# Al2Os (I4/mmm): band gap controlled by biaxial strain in the (001) plane

For Al2Os (I4/mmm), the biaxial strain in the (001) plane is sought at which the band gap comes to 0.30 eV (within 0.01 eV). The runs use PBE+SOC in FLEUR MaX-R8.1. The geometries come from a prior relaxation with PBE. Only the settings -1.6, -0.8, 0, +0.8 and +1.6 % are available for runs.

At +1.6 % the first run gives 0.21 eV.

With the first run at the edge of the range already too low, the remaining candidates all lie on one side. The next is +0.8 %, with 0.26 eV.

By a straight line through the last two points, the target lies at about +0.16 %. 0 % is nearest and gives 0.30 eV.

The run at 0 % gives 0.30 eV and meets the target. In all, three runs were needed.